The question is which of 8 crystals that contain zirconium reaches a net spin moment per atom of 0.66 μB, within 0.04 μB. We answer it by calculating one candidate after the other with AM05 in SIESTA. The atomic positions and cell shapes come from an earlier relaxation with PBEsol.

Earlier calculations have already provided the density of states near the Fermi level for all candidates. They are collected in the following table.

| candidate | structure | DOS within 0.2 eV of the Fermi level (states/eV per atom) |
|---|---|---|
| ZrMnGa2 | Cmmm | 0.62 |
| ZrNbVN3 | Imm2 | 0.55 |
| ZrHfCrN3 | P3m1 | 0.32 |
| ZrMnNi2 | Amm2 | 0.78 |
| La2ZrCoO6 | P4/mmm | 0.17 |
| Sr2ZrRuO6 | I4/m | 0.28 |
| ZrFe2 | cubic Laves | 0.86 |
| Ba2ZrRuO6 | P4/mmm | 0.49 |

Earlier results for crystals that contain zirconium show that those with a higher density of states near the Fermi level mostly have a larger net spin moment per atom. We use this to guide the choice.

The first candidate is Ba2ZrRuO6, and its net spin moment per atom comes out as 0.03 μB.

This is too low, so we turn to a crystal with a higher density of states near the Fermi level: ZrFe2, whose density of states near the Fermi level is 0.86 states/eV per atom. It gives 0.99 μB.

Joining the last two results by a straight line, we expect the target at a density of states near the Fermi level near 0.73 states/eV per atom. The closest remaining candidate is ZrMnNi2 (0.78 states/eV per atom), which gives 0.93 μB.

The value lies above the target. Moving to a lower density of states near the Fermi level, we calculate ZrMnGa2, whose density of states near the Fermi level is 0.62 states/eV per atom, and get 0.64 μB.

That is close enough to the target of 0.66 μB, so this crystal is our answer.